The task was to find the strain along [100] under uniaxial stress that brought the Fermi velocity of VPt (Pmma) to 3.12 ×10⁵ m/s, within 0.01 ×10⁵ m/s. Calculations were done with r2SCAN in VASP. Only the settings 0, +1.2, +2.4 and +3.6 % were accessible to the calculations.

Starting at +1.2 %, we obtained 3.23 ×10⁵ m/s. The result exceeded the target. To find the direction, a second run followed at +3.6 %, which gave 3.12 ×10⁵ m/s. It was within the tolerance, so the search stopped there.